## A crystal with a set band gap among crystals that contain potassium

Goal: find among 11 crystals that contain potassium one with a band gap of 3.15 eV within 0.10 eV. Candidates are calculated one after another using r2SCAN in GPAW. Relaxation of the structures preceded these runs and used PBEsol.

The table lists the mean atomic mass of all candidates, known beforehand.

```
candidate          mean atomic mass (u)
KScO2 (I4_1/amd)                     29
K2SeBr6 (Fm-3m)                      71
KGaSiO4 (P6_3)                       29
KAuO2 (P2_1/c)                       67
KCuTe (P6_3/mmc)                     77
K2HCl (P4/mmm)                       29
KNa2Ti2AgO6 (C2)                     32
K2Na2PCl (Pmn2_1)                    32
KAgBr2 (P-3m1)                       77
K2TiCl6 (Fm-3m)                      38
KYS2 (R-3m)                          48
```

Known trend for crystals that contain potassium: as mean atomic mass rises, band gap mostly falls. The choice of candidates follows this.

1. K2TiCl6 is calculated first. It gives 2.42 eV.
2. The result is below the target. KScO2 has a lower mean atomic mass (29 u) and is tried next. It gives 3.10 eV.

With 3.10 eV, KScO2 meets the target. Two runs were needed.